The strain along [010] under uniaxial stress at which the density of ZnHgS2 (Cm) reaches 6.24 g/cm³, within 0.01 g/cm³, was determined by calculations with PBEsol in VASP. Runs can only be carried out at the following settings: -3, -1.5, 0, +1.5 and +3 %.

The search was started at 0 %, where 6.18 g/cm³ was obtained. Because the result so far was too low and stretching a crystal usually lowers its density, -3 % was chosen next. It gave 6.24 g/cm³. The tolerance is met by this value, so the search was concluded.